## How the biaxial strain in the (11-20) plane was adjusted to set the mean nearest-neighbour distance of Mg4Cd3Se3S4 (R3m)

The task was to find the biaxial strain in the (11-20) plane that brought the mean nearest-neighbour distance of Mg4Cd3Se3S4 (R3m) to 2.4940 Å, within 0.0020 Å. Each run was a PBEsol calculation done in VASP 6.6.1. We restricted ourselves to -2.4, -1.2, 0, +1.2 and +2.4 %, because no calculations could be carried out at any other setting.

We started at +2.4 % and got 2.5190 Å.

We were too high at this stage. Since stretching a crystal usually moves its atoms apart, we moved to +1.2 %, on the side that should correct this. That run gave 2.5058 Å.

We drew a straight line through the last two results. It crossed the target at about +0.1 %, so we ran the nearest available setting, 0 %, and got 2.4939 Å.

This met the target of 2.4940 Å within the tolerance, so we stopped.